The question is at which thickness of a film with (11-20) faces the electron affinity of MgZnO2 (R3m) reaches 3.70 eV, within 0.01 eV. Calculations with PBE in VASP answer it. Each run must use one of the settings 4.9, 6.5, 8.2 and 9.8 Å.

Starting at 4.9 Å gives a value of 3.47 eV. The opening run used the extreme setting at one end. Its value lay below the target. The remaining candidates all lie on one side of it. Of these, 8.2 Å comes next. It yields 3.64 eV. The direction was right, the step too short. A run at 9.8 Å goes further. The result is 3.71 eV. This is close enough to the target. No further runs are needed.

The table below lists all runs in the order in which they were made.

| thickness (Å) | electron affinity (eV) |
|---|---|
| 4.9 | 3.47 |
| 8.2 | 3.64 |
| 9.8 | 3.71 |